At which strain along [100] under uniaxial stress does the density of Nb2AsP (Cm) reach 7.444 g/cm³, within 0.005 g/cm³? This is answered here by calculations with PET-OMAD-S in UPET. The runs were limited to -1.6, -0.8, 0, +0.8 and +1.6 %, and any answer has to be chosen from among these settings.

At 0 %, the starting point, the result is 7.390 g/cm³. The value so far is too low. Since stretching a crystal usually lowers its density, the next setting to try is -0.8 %, which gives 7.416 g/cm³. A straight line through the last two runs reaches the target at about -1.66 %. The nearest available setting is -1.6 %, which gives 7.443 g/cm³. Since this lies within the tolerance, the search is finished.